# Searching among crystals of three elements for a prescribed Debye temperature

This search targets a Debye temperature of 237.37 K, within 20.00 K, among 10 crystals of three elements. Each candidate is calculated separately with r2SCAN in the unnamed plane-wave code.

Previous calculations provide the following values of volume per atom for the candidates:

| candidate | structure | volume per atom (Å³) |
|---|---|---|
| InAu7O4 | C2/m | 18.58 |
| Al3InO6 | R3 | 9.42 |
| SnPb3S4 | Pm-3m | 26.22 |
| Hf3AlC2 | P6_3/mmc | 15.24 |
| ZrHfN2 | P-6m2 | 11.84 |
| LiAl2Rh | Heusler | 13.45 |
| FeTeS | Pmn2_1 | 17.27 |
| HgCdSe2 | Cm | 29.20 |
| ScInTe2 | R-3m | 30.84 |
| Al6CuW | P4/mmm | 14.84 |

Earlier results for crystals of three elements show that a larger volume per atom mostly goes with a lower Debye temperature, which guides the choice of candidates. We start with Hf3AlC2, which gives 464.05 K. The value is too high. Next comes SnPb3S4, with a larger volume per atom of 26.22 Å³, giving 239.20 K. No further candidates need to be examined, since this crystal meets the tolerance.